# Screening crystals of four elements for a target effective hole mass

The task was to identify which of 12 crystals of four elements has an effective hole mass of 0.561 mₑ within 0.070 mₑ. The effective hole mass was computed successively for individual candidates with r2SCAN+rVV10 in VASP. The crystal structures had previously been relaxed with PBE.

Values of the band gap from earlier calculations are collected for all candidates in the following table.

| candidate | structure | band gap (eV) |
|---|---|---|
| LaYAl2O6 | P4/mmm | 3.6 |
| Zr2Rh2BiSb | R3m | 1.2 |
| AlGaInN3 | Pmm2 | 1.4 |
| Mg2GeSnO6 | R3 | 3.6 |
| Al3GaSb2As2 | Fmm2 | 0.8 |
| NaLaW2O8 | I-4 | 4.5 |
| ZrTiPb2O6 | Amm2 | 2.7 |
| KNa2SbBr6 | P4/m | 0.9 |
| YScAl2O6 | P4/mmm | 2.2 |
| Cs2SrPbF6 | Fm-3m | 5.3 |
| LaY2ScO6 | R3 | 4.7 |
| Al3GaB2As6 | Cm | 0.6 |

Earlier results for crystals of four elements show that those with a larger band gap mostly have a larger effective hole mass. This trend was used to guide the choice among the candidates.

1. For NaLaW2O8, the first candidate, the calculation yields 2.507 mₑ.
2. With the value above the target, the search moved to Al3GaB2As6, a crystal with a smaller band gap (0.6 eV), which gives 0.237 mₑ.
3. Linear estimation from the two most recent results points to a band gap of about 1.2 eV. Among the remaining crystals, Zr2Rh2BiSb, with 1.2 eV, is closest and gave 0.371 mₑ.
4. A straight line through the two most recent results meets the target at a band gap near 2.1 eV. The nearest remaining candidate, YScAl2O6 with 2.2 eV, gives 0.714 mₑ.
5. Fitting a straight line to the last two points, the target corresponds to a band gap near 1.8 eV. AlGaInN3, at 1.4 eV, is the nearest candidate left and yields 0.534 mₑ.

As this value matches the target within the tolerance, the search ends with this crystal, after five runs in total.